**Finding the pressure at which Al4C3 (R-3m) reaches a given c-axis thermal expansion coefficient at 300 K**

At which pressure does Al4C3 (R-3m) have a c-axis thermal expansion coefficient at 300 K of 4.3 ×10⁻⁶/K, within 0.1 ×10⁻⁶/K? The calculations below, done with PBEsol in VASP, answer this. Settings other than 0, 5, 10, 15 and 20 GPa cannot be run.

Starting at 0 GPa gives 6.7 ×10⁻⁶/K. With the first run at the limit of the range giving a value that was too high, every remaining setting lies on one side of it. Next in line was 10 GPa, which gave 5.2 ×10⁻⁶/K. From a straight line through the last two points, the target falls at about 16.0 GPa. At 15 GPa, the nearest setting, the result is 4.7 ×10⁻⁶/K. A straight line through the last two runs reaches the target at about 19.0 GPa. The nearest available setting is 20 GPa, which gives 4.3 ×10⁻⁶/K. The result is within the tolerance. The search is finished after four runs.